# Matching a target net spin moment per atom within crystals of space group Pmm2 that contain platinum

The target is a net spin moment per atom of 0.909 μB, within 0.030 μB, among 8 crystals of space group Pmm2 that contain platinum. We evaluate the candidates singly with PBEsol in the unnamed plane-wave code. Earlier calculations give the density of states near the Fermi level of each candidate, as the table lists.

```
candidate   DOS within 0.2 eV of the Fermi level (states/eV per atom)
Ni6PtRu                                                         1.628
CoNi6Pt                                                         1.479
FeCo3Ni3Pt                                                      1.004
FeNi6Pt                                                         1.250
MnCoNiPt                                                        1.129
MnNi6Pt                                                         1.379
FeNi4Pd2Pt                                                      1.124
Ni6PdPt                                                         1.818
```

Earlier results for crystals of space group Pmm2 that contain platinum show that those with a higher density of states near the Fermi level mostly have a smaller net spin moment per atom. This guides the choice of candidates.

For Ni6PdPt, the first candidate, we obtain a net spin moment per atom of 0.588 μB. Too low. The next candidate, CoNi6Pt, has a lower density of states near the Fermi level (1.479 states/eV per atom) and yields 0.755 μB. From a linear estimate, the target lies at a density of states near the Fermi level of about 1.166 states/eV per atom. Among the candidates left, MnCoNiPt is closest with 1.129 states/eV per atom, giving 1.497 μB. A linear estimate from the last two results suggests a density of states near the Fermi level of about 1.406 states/eV per atom. Among those left, MnNi6Pt is nearest, at 1.379 states/eV per atom. Its result is 0.922 μB. This crystal meets 0.909 μB, and the search concludes.